The question is which of the 8 crystals that contain germanium reaches a maximum zone-centre phonon frequency without LO shift of 395.0 cm⁻¹ within 20.0 cm⁻¹. Each candidate gets its own calculation with r2SCAN in the unnamed plane-wave code. Earlier calculations give the volume per atom for each candidate. They are listed below.

| candidate | volume per atom (Å³) |
|---|---|
| MnRh2Ge (Heusler) | 13.749 |
| Si3Ge3N8 (R-3m) | 9.066 |
| MgGeN2 (R3m) | 11.924 |
| MgAg2GeSe4 (I-4) | 25.836 |
| W4Si3Ge5 (Imm2) | 14.438 |
| LaScGe (I4/mmm) | 25.915 |
| TiWGe2 (P4mm) | 15.521 |
| Si3Ge9Sn4 (P3m1) | 25.204 |

In crystals that contain germanium, volume per atom and maximum zone-centre phonon frequency without LO shift mostly move in opposite directions, according to earlier results. So a larger volume per atom points to a lower maximum zone-centre phonon frequency without LO shift. This guides the choice. First comes LaScGe, with a maximum zone-centre phonon frequency without LO shift of 239.7 cm⁻¹. The result lies below the target. Next is Si3Ge9Sn4, with a smaller volume per atom of 25.204 Å³. It gives 384.6 cm⁻¹. This crystal is the one sought. No further candidates need checking.